At what share of Ge replaced by As is the density of states near the Fermi level of Si3Ge2C (Cm) equal to 0.104 states/eV per atom, within 0.005 states/eV per atom? We answer with r2SCAN runs in the unnamed code. The search is restricted to 0, 8.33, 12.5 and 25 %, since no other settings can be run.

A first run at 0 % yields 0.068 states/eV per atom. The first run, at an end of the range, falls short, so the remaining candidates all lie on one side of it. The next, 8.33 %, yields 0.101 states/eV per atom. The result meets the target 0.104 states/eV per atom within the tolerance, so no further run is needed.